You wanted to know which of the 14 crystals of two elements has a transverse speed of sound of 2.580 km/s, within 0.080 km/s. Since the transverse speed of sound has to be calculated for one candidate at a time, I ran them one after another with PET-OMat-S in UPET. The table below lists the mean atomic mass of each candidate, which was already known.

```
candidate,structure,mean atomic mass (u)
Nb3Bi,Pm-3n,121.9
SnC,P6_3mc,65.4
Co4Rh,I4/m,67.7
Mn3Al,Fm-3m,47.9
HfSe,NiAs type,128.7
HgS,rock salt,116.3
Al5Ni2,C2/m,36.0
FePd,P4/mmm,81.1
Zr3N2,R3m,60.3
MgTe,wurtzite,76.0
AlFe,CsCl type,41.4
Si5Ge3,Amm2,44.8
PbS,rock salt,119.6
Ni2Pd,Immm,74.6
```

The choice was guided by earlier results for crystals of two elements, where those with a higher mean atomic mass mostly have a lower transverse speed of sound.

The search began with Al5Ni2, at 3.119 km/s.

This was too high, which called for a higher mean atomic mass. I chose Zr3N2 at 60.3 u, and the result was 2.912 km/s.

That is too high, so next I took a crystal with a higher mean atomic mass: Ni2Pd, whose mean atomic mass is 74.6 u. It gave 2.599 km/s.

This is therefore the crystal the search was meant to find, reached after three runs.